At which biaxial strain in the (001) plane does the volume per atom of Ag2Te (P2_1/c) reach 24.58 Å³, within 0.05 Å³? This is answered here by calculations with PET-OMat-S in UPET 0.3.1. For reference, the available settings are 0, +1.5, +3 and +4.5 %, and no others.

Starting at 0 %, the calculation gives 23.50 Å³. So far the result is too low, and stretching a crystal usually gives it more volume. The search therefore continues with +3 %, and the value becomes 24.09 Å³. A linear estimate from the last two runs puts the target near +5.5 %. The closest setting that can be used is +4.5 %, and it gives 24.55 Å³. The value is now close enough to 24.58 Å³, and the search ends after three runs.